Which of 13 crystals of four elements comes to a mean nearest-neighbour distance of 2.2745 Å, within 0.0200 Å? Calculations with PBEsol in Quantum ESPRESSO 7.5, made one candidate at a time, answer this. The following table gives the known mean atomic mass for every candidate.

```
candidate            mean atomic mass (u)
Ga2InAsP2 (P3m1)                    65.19
BeCdSeS (Pmm2)                      58.11
Ba2NbAlO6 (Fm-3m)                   49.05
Ba2MnWO6 (Fm-3m)                    60.94
AlGaB2P4 (P-42m)                    30.28
Zn3Si2GeN6 (C2/m)                   34.08
W8SiCN6 (Fmm2)                      99.68
Al3GaSbAs3 (R3m)                    62.15
NaZnBO3 (C2/c)                      24.53
Ti2TaSi3C6 (P3m1)                   36.08
Fe2CoCu3Pt2 (Pmm2)                  93.93
ZrHfVN3 (Imm2)                      60.45
SrCa2AsBr3 (P4/mmm)                 68.92
```

For crystals of four elements, earlier results indicate that the mean nearest-neighbour distance is mostly larger where the mean atomic mass is higher. I chose the candidates accordingly. A first calculation for Ba2NbAlO6 gave 2.1422 Å. The value was too low. BeCdSeS has a higher mean atomic mass (58.11 u) and gave 2.2729 Å. With this result inside the tolerance, this crystal is the one sought, found after two runs.